Search among 13 crystals of space group P6_3mc for a minimum direct gap of 1.43 eV, within 0.10 eV. Method: HSE06@PBE in GPAW 26.7.0, one candidate per run. Before these calculations, all structures had been relaxed with LDA.

The mean atomic mass of each candidate is already known:

```json
[
  {"candidate": "NaMgP", "mean atomic mass (u)": 26.09},
  {"candidate": "GaIn3N4", "mean atomic mass (u)": 58.78},
  {"candidate": "MgZnSe2", "mean atomic mass (u)": 61.91},
  {"candidate": "ZnS", "mean atomic mass (u)": 48.72},
  {"candidate": "H4NF", "mean atomic mass (u)": 6.17},
  {"candidate": "NaSnP", "mean atomic mass (u)": 57.56},
  {"candidate": "Mg2ZnO3", "mean atomic mass (u)": 27.00},
  {"candidate": "LiZnSb", "mean atomic mass (u)": 64.69},
  {"candidate": "K5AuBiP", "mean atomic mass (u)": 79.05},
  {"candidate": "SiGe3", "mean atomic mass (u)": 61.49},
  {"candidate": "SiC", "mean atomic mass (u)": 20.05},
  {"candidate": "MgS", "mean atomic mass (u)": 28.18},
  {"candidate": "SnC", "mean atomic mass (u)": 65.36}
]
```

For crystals of space group P6_3mc, earlier results indicate that minimum direct gaps mostly fall as mean atomic masses rise. Candidates are chosen accordingly. Candidate 1, Mg2ZnO3: minimum direct gap 4.03 eV. A candidate with a higher mean atomic mass should bring the value down. The next one is NaSnP, whose mean atomic mass is 57.56 u, and it gives 2.06 eV. From a straight line through the last two points, the target corresponds to a mean atomic mass of about 67.33 u. SnC, at 65.36 u, comes nearest among those left and yields 1.77 eV. By a linear estimate from the last two results, the target lies at about 74.50 u in mean atomic mass. Next is K5AuBiP (79.05 u): 1.13 eV. Outcome: no match. Expected mean atomic mass: 65.36 u to 79.05 u, based on results to date and the rule guiding the search. Untried candidates in this interval: none. Closest: K5AuBiP, at 1.13 eV. Total: four runs.